Calculations with PBE, performed in Quantum ESPRESSO, are used to determine the biaxial strain in the (001) plane at which the mean nearest-neighbour distance of WMoO6 (P4mm) equals 1.8099 Å to within 0.0007 Å. Within this study, a crystal can be evaluated at -1.5, -1, -0.5 and 0 % only.

The initial setting is 0 %. This gives 1.8193 Å. So far the value is too high. It is known that stretching a crystal usually moves its atoms apart. The search therefore moves to -1 %, and the result is 1.8102 Å. This is within the tolerance around the target, and no further runs are needed. The search required two runs in total.